# WSiGe (C2/m): adjusting biaxial strain in the (010) plane to reach a given volume per atom

Target: a volume per atom of 14.677 Å³ for WSiGe (C2/m), to within 0.050 Å³, by varying the biaxial strain in the (010) plane. Calculations were done with PBEsol in GPAW 26.7.0. The settings open to us are limited to -2.4, -1.2, 0, +1.2 and +2.4 %.

The run at 0 % comes out at 14.172 Å³. The current value is too low. As stretching a crystal usually gives it more volume, +1.2 % is the sensible next step, and it gives 14.418 Å³. From the last two runs, a linear estimate gives roughly +2.5 %. The run at +2.4 %, the closest available, yields 14.662 Å³. That is within the tolerance of the target, so the search stops here.